## A crystal with a set band gap, sought among crystals that contain silicon

Target: a band gap of 3.18 eV, within 0.10 eV, among 8 crystals that contain silicon. Each candidate is calculated in turn with WC in Quantum ESPRESSO. The geometries used here come from an earlier relaxation with r2SCAN. The candidates, with their known mean atomic mass:

| candidate | structure | mean atomic mass (u) |
|---|---|---|
| Ni4Si3Ge | Amm2 | 49 |
| SiGe3O8 | C2/m | 31 |
| Ni2Pd2SiGe3 | Pm | 72 |
| Si3Ge3N8 | Pm | 30 |
| TiTa2VSi4 | Pmm2 | 72 |
| Co3Ni2Si10 | I4/mmm | 38 |
| SiO2 | C222_1 | 20 |
| NaLaSi2O6 | P4/mmm | 31 |

Previous results for crystals that contain silicon indicate that a higher mean atomic mass mostly comes with a smaller band gap. Candidates were chosen with this in mind.

The search starts with Ni2Pd2SiGe3, for which a band gap of 0.00 eV is obtained.

Below target, so the next candidate has a lower mean atomic mass: Co3Ni2Si10 at 38 u, giving 0.00 eV.

The value lies below the target. A lower mean atomic mass is therefore sought, and SiO2, at 20 u, gives 5.81 eV.

A straight line through the last two points meets the target at a mean atomic mass of about 28 u. Si3Ge3N8 is taken as nearest, at 30 u, and gives 3.25 eV.

This crystal meets the target. The search was completed in four runs.